We want to know at which biaxial strain in the (0001) plane the band gap of Mg3Sb2 (P-3m1) reaches 0.560 eV, within 0.020 eV. We answer this with r2SCAN calculations in VASP. Runs are available at -3, -1.5, 0, +1.5 and +3 % and at no other settings.

A first calculation at -3 % returns 0.667 eV.
With the first run at a limit of the range and its value too high, the remaining choices all lie on one side. The run at 0 % yields 0.562 eV.
That is within the tolerance, and the search stops here, after two runs in total.